Using MACE at the MACE-MPA-0 level, we searched for the biaxial strain in the (100) plane giving Si3Sn2 (Imm2) a volume per atom of 26.088 Å³, within 0.030 Å³. Calculations can only be run at the following settings: -1, -0.5, 0, +0.5 and +1 %.

At 0 % the result is 25.833 Å³.

Because stretching a crystal usually gives it more volume, a result that is too low calls for a move towards +1 %. That run gives 26.090 Å³.

Close enough to 26.088 Å³, so the search is complete.

For exactly 26.088 Å³, interpolation between the runs suggests about +0.992 %.